Sought is the share of Ga replaced by Al at which Ga2CdSe4 (I-4) has a band gap of 1.54 eV, within 0.03 eV. Calculations with LDA in SIESTA are used. Structures relaxed beforehand with r2SCAN were used. Calculations can be carried out only at 0, 25, 50, 75 and 100 %.

The first run, at 100 %, gives 2.01 eV. With the end of the range already tried and found too high, the remaining settings all lay on one side. Of these, 50 % was chosen next. It gave 1.55 eV. This result lies within the tolerance of the target value, so no further runs were made.